Using r2SCAN in VASP 6.6.1, we calculate the electron affinity of 13 films that contain gallium one after another until one reaches 3.728 eV within 0.040 eV.

The following table gives the band gap of each candidate as obtained in earlier calculations.

```json
[
  {"candidate": "AlGaIn2P4(010)", "crystal structure": "Cm", "film": "10.0 Å", "band gap (eV)": 1.399},
  {"candidate": "GaB2N3(100)", "crystal structure": "Imm2", "film": "6.8 Å", "band gap (eV)": 2.437},
  {"candidate": "AlGa2SbAs2(11-20)", "crystal structure": "P3m1", "film": "10.3 Å", "band gap (eV)": 0.902},
  {"candidate": "GaInP2(11-20)", "crystal structure": "P3m1", "film": "10.0 Å", "band gap (eV)": 1.693},
  {"candidate": "AlGa2As3(010)", "crystal structure": "Imm2", "film": "6.0 Å", "band gap (eV)": 0.566},
  {"candidate": "GaAlN2(100)", "crystal structure": "P-4m2", "film": "4.7 Å", "band gap (eV)": 1.734},
  {"candidate": "AlGa4As5(100)", "crystal structure": "Imm2", "film": "6.0 Å", "band gap (eV)": 0.551},
  {"candidate": "GaP(10-10)", "crystal structure": "wurtzite", "film": "13.3 Å", "band gap (eV)": 1.590},
  {"candidate": "Al3Ga2Sb5(100)", "crystal structure": "Imm2", "film": "4.4 Å", "band gap (eV)": 1.537},
  {"candidate": "GaIn2AsP2(010)", "crystal structure": "Imm2", "film": "12.3 Å", "band gap (eV)": 1.266},
  {"candidate": "AlGa2InSb4(11-20)", "crystal structure": "R3m", "film": "6.6 Å", "band gap (eV)": 0.298},
  {"candidate": "GaIn3Sb2As2(010)", "crystal structure": "Cm", "film": "8.8 Å", "band gap (eV)": 1.063},
  {"candidate": "Al4GaAsP4(11-20)", "crystal structure": "R3m", "film": "7.8 Å", "band gap (eV)": 1.655}
]
```

We rely on earlier results for films that contain gallium, in which a larger band gap mostly accompanies a smaller electron affinity, to select among the candidates. A first calculation for GaP(10-10) gives 3.844 eV. Since the result is too high, the next candidate has a larger band gap. For GaAlN2(100) (1.734 eV), we obtain 3.751 eV. This crystal therefore matches the target of 3.728 eV, and the search stops after two runs.